**Reaching a chosen lattice parameter c in TiCr3Mo4N8 (P3m1) by adjusting the pressure**

We determine the pressure at which the lattice parameter c of TiCr3Mo4N8 (P3m1) reaches 21.811 Å within 0.006 Å, using MACE-MPA-0 calculations in MACE 0.3.16. The accessible settings are limited to 0, 2, 4, 6 and 8 GPa.

At 0 GPa, the initial calculation yields 21.926 Å. At this stage the result is too high. It is known that pressure usually shortens the lattice parameters. The search therefore moves to 4 GPa, which yields 21.861 Å. From a straight line through the two latest results, the target lies near 7.1 GPa. We use 8 GPa, the closest setting, and obtain 21.800 Å. The results at 4 GPa and 8 GPa bracket the target. At 6 GPa, between them, the value is 21.830 Å. Since neither 6 GPa nor 8 GPa gives a result within the tolerance, no setting is found, even though these neighbours bracket the target of 21.811 Å. The closest is 8 GPa, at 21.800 Å. By linear interpolation, the target corresponds to about 7.3 GPa.